Tuning the minimum direct gap of Li3PO4 (Pnma) by biaxial strain in the (010) plane

Question: at which biaxial strain in the (010) plane does the minimum direct gap of Li3PO4 (Pnma) reach 6.409 eV, within 0.010 eV? Calculations with r2SCAN in the unnamed code answer it. The set of possible settings is fixed. It consists of 0, +1, +2 and +3 %.

At +1 %, the first run gives 6.608 eV.

The result exceeds the target. To find the direction, a second run is made at +3 %. Result: 6.408 eV.

This lies within the tolerance. The search ends.

Exactly 6.409 eV lies at roughly +2.99 %, by interpolation between the runs.